# A search through crystals of space group R-3m for a wanted Debye temperature

Which of 14 crystals of space group R-3m has a Debye temperature of 274.74 K, within 8.00 K? To answer this, the Debye temperature was calculated one candidate at a time using EAM in LAMMPS. The following table summarises the volume per atom of each candidate as known from earlier calculations.

\begin{tabular}{lr}
\hline
candidate & volume per atom (Å³) \\
\hline
CoNiCu2 & 11.379 \\
Co2Ni2Cu & 11.162 \\
AgPt & 15.311 \\
FeNi2Pt & 11.948 \\
Co3AgW2 & 13.970 \\
CoAg3 & 15.671 \\
Ta7Ni6 & 14.242 \\
Fe5Co4Ni & 11.402 \\
Ti2Co3Ag & 14.457 \\
Fe4Ni & 11.689 \\
CoNi3Pd4 & 13.202 \\
Ag2Au5 & 16.873 \\
Ta2W4Mo & 16.369 \\
Fe4Co3 & 11.418 \\
\hline
\end{tabular}

The choice of candidates was guided by earlier results for crystals of space group R-3m, which show that those with a larger volume per atom mostly have a lower Debye temperature. The search begins with FeNi2Pt, for which the calculation gives 294.96 K. The value is above the target, so the search moves to a candidate with a larger volume per atom. This is Co3AgW2, whose volume per atom is 13.970 Å³, and it gives 343.74 K. The value for Co3AgW2 moved away from the target instead of toward it, so the volume per atom is not the whole story, and further candidates were tried. Because the last result is too high, CoAg3 was taken next, as its volume per atom of 15.671 Å³ is larger, and the calculation gives 272.12 K. As this falls within the allowed deviation from 274.74 K, this crystal is the one that was sought, and the search stopped here.